The task is to find, among 14 crystals that contain indium, a crystal whose maximum zone-centre phonon frequency without LO shift is 658 cm⁻¹ within 20 cm⁻¹. Each candidate is computed in turn with SevenNet-0 in SevenNet 0.13.0.

Here are the candidates together with their bulk modulus, taken from earlier calculations.

```
candidate          structure  bulk modulus (GPa)
ScZnInO4                 R3m              146.49
InN                rock salt              164.45
AlGa2InO6                 R3              184.71
ScInSe2                  R3m               36.84
GaInAsN                 P3m1               65.00
AlInO3      cubic perovskite              188.22
In6Sb2AsP3                Cm               41.13
InSbOF5                 C2/m               23.09
Ga5InSb6                  R3               39.01
ScInO3                  R-3c              145.49
Sc4InN5                 R-3m              175.37
In5Sb2As3               Imm2               39.21
Ga2InSb3                Imm2               38.09
CaInAsO               P6_3mc               42.84
```

Earlier results for crystals that contain indium show that those with a higher bulk modulus mostly have a higher maximum zone-centre phonon frequency without LO shift. This guides the choice of the next candidate.

The first candidate is Ga2InSb3, whose maximum zone-centre phonon frequency without LO shift comes out as 176 cm⁻¹. Too low, then. Next is AlInO3, whose bulk modulus of 188.22 GPa is higher, and it yields 732 cm⁻¹. A straight line through the last two results puts the target at a bulk modulus of about 168.24 GPa. Of the remaining candidates, InN (164.45 GPa) comes nearest and gives 267 cm⁻¹. Next, a linear estimate gives a bulk modulus of about 184.44 GPa, and AlGa2InO6, with 184.71 GPa, is the closest candidate left. It gives 645 cm⁻¹. This is the crystal we were looking for, so the search ends.